At what strain along [0001] under uniaxial stress does the volume per atom of PtTe2 (CdI2 type) reach 25.23 Å³, within 0.03 Å³? We answer this with r2SCAN+D3(BJ) calculations in VASP. Keep the available settings in mind. They are 0, +1, +2 and +3 %, and nothing in between.

At +2 %, the first run gives 25.07 Å³. With the value too low, we look to what we know: stretching a crystal usually gives it more volume. This points to +3 %, which gives 25.25 Å³.

That falls within the tolerance. We are done after two runs. For exactly 25.23 Å³, we would need about +2.89 %, by interpolation between the runs.